In this part I wanted to find out which of 8 crystals that contain chromium has a density of states near the Fermi level of 1.22 states/eV per atom, within 0.02 states/eV per atom. I calculated the density of states near the Fermi level for one candidate at a time with PBEsol in VASP 6.6.1.

The table below lists the mean nearest-neighbour distance of each candidate, taken from earlier calculations.

| candidate | structure | mean nearest-neighbour distance (Å) |
|---|---|---|
| Zr4CrN5 | I4/m | 2.19 |
| Hf4CrN5 | I4/m | 2.18 |
| Ti4CrN5 | I4/m | 2.05 |
| CrNi4 | I4/m | 2.43 |
| CrP | P6_3/mmc | 2.25 |
| TaCrWN3 | P3m1 | 2.12 |
| Cr4AlGaB4 | Cmmm | 2.01 |
| CrP | Pnma | 2.28 |

Among crystals that contain chromium, a larger mean nearest-neighbour distance mostly goes with a higher density of states near the Fermi level, according to earlier results. This helped me decide which candidate to try.

The first candidate I calculated was CrP (P6_3/mmc), and its density of states near the Fermi level came out as 0.83 states/eV per atom. This was too low, so I chose a crystal with a larger mean nearest-neighbour distance next: CrNi4, whose mean nearest-neighbour distance is 2.43 Å. It gave 1.23 states/eV per atom. I took this crystal as the answer, having made two runs.